Among 11 crystals that contain germanium, one with a maximum zone-centre phonon frequency without LO shift of 754.3 cm⁻¹ (tolerance 30.0 cm⁻¹) is sought. The maximum zone-centre phonon frequency without LO shift is calculated candidate by candidate using PBE in the unnamed code.

Previously calculated values of the bulk modulus are as follows for each candidate.

```
candidate   structure  bulk modulus (GPa)
SiGe4Pb3        P-43m                  41
GeSn2N4         I-42d                  85
CdAg2GeSe4      I-42m                  47
Li6WGeS8        P-42m                   9
Ge3TeS2         P-3m1                  58
Si4GeSnN8          Pm                 192
GeSnC6          P-42m                 219
TaWSi2Ge2        C2/m                 178
Ge5C7            P3m1                 100
Si14GePb        P-42m                  79
HfSi4GeN8          Pm                 193
```

Earlier results for crystals that contain germanium show that those with a higher bulk modulus mostly have a higher maximum zone-centre phonon frequency without LO shift, which guides the choice of candidate.

The search starts with Si14GePb, which gives 476.8 cm⁻¹. Too low, so Ge5C7 is chosen next for its higher bulk modulus of 100 GPa. Its result is 1133.6 cm⁻¹. On a linear estimate, the target corresponds to a bulk modulus near 88 GPa. Among the remaining crystals GeSn2N4 is closest, at 85 GPa, and its result is 743.6 cm⁻¹. That matches the target of 754.3 cm⁻¹, and the search stops after three runs.